For Ag (fcc), we look for the biaxial strain in the (001) plane that gives an in-plane stress of 0.5 GPa, to within 0.1 GPa. Each run is a PBEsol calculation in the unnamed plane-wave code. The choice is restricted to -1.5, -0.75, +0.75 and +1.5 %, since these are the only settings at which a run can be made.

The search opens with a run at −0.75 %, which gives −0.6 GPa. So far the value is too low. Physics gives a clear hint here: more stretching needs more tensile stress. Following that hint, we move to +1.5 % and obtain 1.2 GPa. The last two points, joined by a straight line, reach the target at about +0.62 %. At +0.75 %, the nearest setting, the result is 0.5 GPa. This is within the tolerance, and the search ends here after three runs.

To keep track of the procedure, the table below shows every run in turn, from the first to the last.

| strain (%) | in-plane stress (GPa) |
|---|---|
| −0.75 | −0.6 |
| 1.5 | 1.2 |
| 0.75 | 0.5 |